For Li5BrCl4 (I4/mmm), which pressure gives a volume per atom of 15.3 Å³, within 0.2 Å³? I find out by running r2SCAN+rVV10 calculations in the unnamed plane-wave code. For this exercise, runs are possible at 0, 4, 8, 12 and 16 GPa only.

My first run, at 8 GPa, gives 14.6 Å³.

With the value too low, I look at what we know: pressure lowers the volume per atom. This points me to 0 GPa, and that run gives 17.2 Å³.

Drawing a straight line through the last two results, I expect the target near 5.8 GPa. I run the closest available setting, 4 GPa, and get 15.7 Å³.

Neither 4 GPa nor 8 GPa gives a result within the tolerance, although they are neighbours and 15.3 Å³ lies between their results. There is no setting in between to try. The closest is 4 GPa, at 15.7 Å³, and a straight line between the two results suggests about 5.5 GPa.